Adjusting the share of Hf replaced by Nb until HfC (rock salt) has the wanted lattice parameter a

I search for the share of Hf replaced by Nb that gives HfC (rock salt) a lattice parameter a of 4.480 Å, within 0.008 Å. The runs use PBEsol in VASP 6.6.1. The available runs cover 0, 25, 50, 75 and 100 %, with nothing in between.

The first run, at 100 %, gives 4.448 Å. A value below the target came from the very first run, which used an extreme setting. Only the settings on the opposite side are left, and 50 % is tried next, giving 4.522 Å. A straight line through the last two runs reaches the target at about 78 %. The nearest setting available is 75 %, and it gives 4.483 Å. This lies within the tolerance, so I stop the search.